We want to find which of 15 crystals that contain tellurium has an elastic constant C33 of 131.1 GPa, within 2.0 GPa. We calculate the elastic constant C33 for one candidate at a time with Stillinger-Weber in LAMMPS. Each candidate's volume per atom is known from earlier calculations. The values are as follows.

| candidate | volume per atom (Å³) |
|---|---|
| Hg5TeS4 (I-4m2) | 26.6 |
| Cd5HgTe6 (P3m1) | 33.9 |
| Zn4TeS3 (P3m1) | 22.2 |
| Zn6Te3SeS2 (P31m) | 24.7 |
| Zn4Hg4TeSe3S4 (P3m1) | 24.7 |
| ZnCd4Te4Se (I-4m2) | 31.5 |
| Zn4TeSeS2 (P-4m2) | 23.0 |
| ZnCdTe2 (I-42d) | 31.1 |
| Zn5Te2Se3 (R3m) | 25.1 |
| Cd6TeSe5 (P3m1) | 28.7 |
| Zn2TeS (P-4m2) | 24.2 |
| Zn5CdTe3S3 (P3m1) | 24.7 |
| Cd6TeSe4S (P3m1) | 28.1 |
| Hg3TeS2 (P3m1) | 27.6 |
| ZnCd2Te2Se (I-4m2) | 29.9 |

The choice follows a trend from earlier results. In crystals that contain tellurium, the elastic constant C33 is mostly lower when the volume per atom is larger.

The search opens with ZnCd2Te2Se, which gives 73.0 GPa. The value falls short of the target. We therefore try Zn4TeS3, which has a smaller volume per atom of 22.2 Å³, and obtain 131.6 GPa. The search stops here, after two runs, because this crystal meets the target closely enough.